We looked for the biaxial strain in the (001) plane that brings the strain normal to the plane of LiFePO4 (Pnma) to -0.34 % (tolerance 0.07 %), calculating with PBEsol in VASP 6.6.1. The settings open to us are limited to -1, -0.5, +0.5 and +1 %.

We started at +1 %, which gives -0.63 %.

So far the result is too low, and a crystal that is stretched in a plane usually gets thinner across it. That points to +0.5 %, which gives -0.31 %.

That falls within the tolerance, which ends the search after two runs.